We search for the biaxial strain in the (001) plane that brings the mean nearest-neighbour distance of CaF2 (fluorite) to 2.3722 Å within 0.0020 Å, using PBE in Quantum ESPRESSO. The available runs cover -1, 0, +1 and +2 % and no settings in between.

The first run, at 0 %, gives 2.3852 Å.

The current result is too high, and stretching a crystal usually moves its atoms apart. The search therefore tries -1 % next and obtains 2.3736 Å. This is close enough to 2.3722 Å to meet the tolerance, so no further runs follow.